Screening crystals that contain aluminium for a target Young's modulus

There are 8 crystals that contain aluminium to choose from. The aim is a Young's modulus of 120.06 GPa, within 9.00 GPa. Candidates are calculated one after the other with PET-OMat-S in UPET.

For each candidate, earlier calculations provide the formation energy. The table collects these values.

```
candidate    structure  formation energy (eV/atom)
Al4In             R-3m                        0.10
KBaAl2Au2           Cm                       -0.34
Al3Ga3In2N8         Pm                       -0.67
Al3InN4          P-43m                       -1.02
Al2In3P5         I-4m2                       -0.37
Al3PtRu2          Cmmm                       -0.86
CsKNaAlH6        F-43m                       -0.25
Al4Ni2AgRu        R-3m                       -0.48
```

Among crystals that contain aluminium, a higher formation energy mostly goes with a lower Young's modulus. Earlier results show this. We use it to choose the next candidate. The first crystal tried is Al4In. The result is 37.85 GPa. The value lies below the target. So the next candidate should have a lower formation energy. We take CsKNaAlH6, whose formation energy is -0.25 eV/atom. The result is 41.62 GPa. This result is too low. A crystal with a lower formation energy is tried next. That is Al4Ni2AgRu, with a formation energy of -0.48 eV/atom. It gives 152.31 GPa. By a straight line through the last two results, the target lies near a formation energy of -0.41 eV/atom. We take Al2In3P5, whose formation energy of -0.37 eV/atom is closest among those left. It gives 94.21 GPa. The closest result of the search was 94.21 GPa, found for Al2In3P5. By the guiding rule and the values obtained, the wanted formation energy lies between -0.48 eV/atom and -0.37 eV/atom. None of the untried candidates reaches that range. The search ends at this point.